# Finding the right strain along [0001] under uniaxial stress for a chosen mean nearest-neighbour distance in In5BiSb4 (R3m)

At which strain along [0001] under uniaxial stress does the mean nearest-neighbour distance of In5BiSb4 (R3m) reach 2.832 Å, to within 0.001 Å? Calculations with PBEsol in VASP can answer that. The search is confined to 0, +0.75, +1.5 and +2.25 %, as these are the only settings at which runs can be made.

Starting at +2.25 %, the calculation gives 2.845 Å. The result so far is too high, and physics points the way: stretching a crystal usually moves its atoms apart. Moving accordingly to +1.5 % gives 2.842 Å. Closer, but not close enough. Pushing on to +0.75 % gives 2.839 Å. The last step went the right way but not far enough, so the next run goes further, to 0 %. It gives 2.832 Å. That is within the tolerance, so the search ends after four runs.